We want to find the biaxial strain in the (10-10) plane at which the density of AlInCu2O4 (P-3m1) reaches 5.759 g/cm³, within 0.010 g/cm³. To answer this, we run calculations with SevenNet-l3i5 in SevenNet 0.13.0. For this question, the available settings are -1.5, 0, +1.5 and +3 %, and we cannot compute any values in between.

We begin with a run at 0 %, which gives 5.687 g/cm³. The current value is too low, and stretching a crystal usually lowers its density. The next setting is therefore -1.5 %. It returns 5.765 g/cm³. This meets the target of 5.759 g/cm³ within the tolerance, and the search finishes after two runs.